We sought the biaxial strain in the (0001) plane at which the mean nearest-neighbour distance of SiGeSn3 (R3m) reaches 2.6163 Å, within 0.0010 Å, using PBE calculations in VASP. No setting other than -3, -2, -1 and 0 % is accessible to the calculations.

At -1 %, the first calculation gave 2.6255 Å. So far the result is too high. It is known that stretching a crystal usually moves its atoms apart. The search therefore moves to -2 %. There the value is 2.6165 Å. This lies within the tolerance of the target value. No further runs are needed.